Which share of Sr replaced by Ba gives SrO (rock salt) the wanted mean nearest-neighbour distance

For SrO (rock salt), the share of Sr replaced by Ba is varied until the mean nearest-neighbour distance reaches 2.752 Å, within 0.010 Å. Each value comes from PET-OMAD-S in UPET. The calculations can be run at 0, 25, 50, 75 and 100 % and at no other settings.

At 25 %, the calculation gives 2.619 Å. The result lies below the target. To find the direction, a second run at 0 % follows, giving 2.562 Å.

A linear estimate from the last two points puts the target near 83 %. We run at 75 %, the closest setting, and get 2.715 Å. A straight line through the last two runs reaches the target at about 93 %. The nearest available setting is 100 %, which gives 2.755 Å. This matches the target of 2.752 Å within tolerance. The search stops after four runs.